### A search of crystals that contain scandium for a given mean nearest-neighbour distance

Among 10 crystals that contain scandium, one is to be found whose mean nearest-neighbour distance equals 2.441 Å within a tolerance of 0.030 Å. The candidates are calculated one after another, with rSCAN in GPAW 26.7.0.

For all candidates, the mean atomic mass is known in advance. The values are as follows.

| candidate | structure | mean atomic mass (u) |
|---|---|---|
| Sc6Al2O | Fm-3m | 37.74 |
| ScBN2 | R3m | 20.95 |
| ScNi2 | cubic Laves | 54.11 |
| ScAlN2 | P-6m2 | 24.99 |
| ScPtSb | half-Heusler | 120.60 |
| ScAl2GaN4 | P3m1 | 28.08 |
| Sc6Ga2O | Fm-3m | 47.24 |
| ScRuGe | P-62m | 72.89 |
| ScAlN2 | P4/mmm | 24.99 |
| ScAgSn | half-Heusler | 90.51 |

Among crystals that contain scandium, a higher mean atomic mass has mostly been found to go with a larger mean nearest-neighbour distance. The choice of candidates is guided accordingly.

1. For ScAlN2 (P4/mmm), taken first, the mean nearest-neighbour distance comes out as 2.150 Å.
2. This is too low, so a crystal with a higher mean atomic mass is taken next: ScNi2, whose mean atomic mass is 54.11 u. It gives 2.559 Å.
3. Drawing a straight line through the two most recent results places the target near a mean atomic mass of 45.71 u. The candidate closest to this is Sc6Ga2O (47.24 u), which yields 2.377 Å.

On the basis of the results obtained and the rule used to guide the search, the required crystal is expected to have a mean atomic mass between 47.24 u and 54.11 u. None of the candidates not yet calculated falls within this interval. The closest value found is that of Sc6Ga2O, 2.377 Å, and the search is therefore ended after three runs.